The aim here is to find the thickness of a film with (110) faces that gives InAs (zinc blende) a band gap of 0.764 eV, within 0.060 eV. I ran the calculations with PBE in the unnamed code. The settings are limited to 4.4, 8.8, 13.1 and 17.5 Å, so any run has to use one of them.

At 17.5 Å, the first run gave 0.329 eV.

My first run used a setting at one end of the available range, and its value was already too low. That left only the settings on one side, so I ran 13.1 Å next, which gave 0.491 eV.

Since the last step helped but fell short, I moved on to 4.4 Å, which gave 1.497 eV.

Since the target falls between the runs at 4.4 Å and 13.1 Å, I chose 8.8 Å, between the two. It gave 0.786 eV.

Since this lies within the tolerance, no further runs were needed. The search took four runs in total.